**Target formation energy in crystals that contain molybdenum**

The question is which of 10 crystals that contain molybdenum reaches a formation energy of -0.0815 eV/atom, with a tolerance of 0.0200 eV/atom. Candidates are calculated individually with PET-MAD-S 1.6 in UPET 0.3.1. The following table gives the known mean atomic mass of each candidate.

| candidate | mean atomic mass (u) |
|---|---|
| TiMo (P2_1/m) | 71.9 |
| Nb2Mo (P-3m1) | 93.9 |
| ZrMoC2 (P4/mmm) | 52.8 |
| NbWMo2 (Cmm2) | 117.2 |
| MoB (I4_1/amd) | 53.4 |
| W3MoSi7Ge (Pmm2) | 76.4 |
| W2MoSi5Ge (P1) | 75.2 |
| TiRu2Mo (P4/mmm) | 86.5 |
| RuMo (Amm2) | 98.5 |
| ZrHfMo2C4 (C2/m) | 63.7 |

The choice is guided by earlier results for crystals that contain molybdenum: a higher formation energy is mostly found where the mean atomic mass is higher.

For the first candidate, ZrMoC2, the formation energy comes out as -0.4234 eV/atom.

The result is too low, so the next candidate has a higher mean atomic mass: TiRu2Mo, at 86.5 u. It gives -0.3155 eV/atom.

The value falls short of the target, so the search moves to a higher mean atomic mass. RuMo, at 98.5 u, gives 0.1781 eV/atom.

Fitting a straight line to the last two points gives a target mean atomic mass near 92.2 u. Nb2Mo, with 93.9 u, is the nearest candidate left and gives -0.0404 eV/atom.

No remaining candidate has a mean atomic mass between 86.5 u and 93.9 u, which is where the results and the search rule place the wanted crystal. The search therefore ends without a match after four runs. Of the crystals computed, Nb2Mo came closest, with -0.0404 eV/atom.